### Search over share of B replaced by Ga for a target band gap of AlB3N4 (Amm2)

Calculations (r2SCAN+D3(BJ), GPAW) are used to find at which share of B replaced by Ga the band gap of AlB3N4 (Amm2) equals 3.749 eV, to within 0.020 eV. Geometries: relaxed earlier with PBEsol. Runs are possible only at the following settings: 0, 33.3, 66.7 and 100 %.

The first run is made at 33.3 %. Result: 3.696 eV. The value is below the target. A second run at 100 % is made to find the direction and gives 2.854 eV. Moving the other way, to 0 %, a value of 3.818 eV is obtained. The search ends without a match. 0 % and 33.3 % are adjacent settings whose results bracket the target of 3.749 eV, yet both fall outside the tolerance. 33.3 % comes closest, at 3.696 eV. Linear interpolation between them gives about 19 % for the target.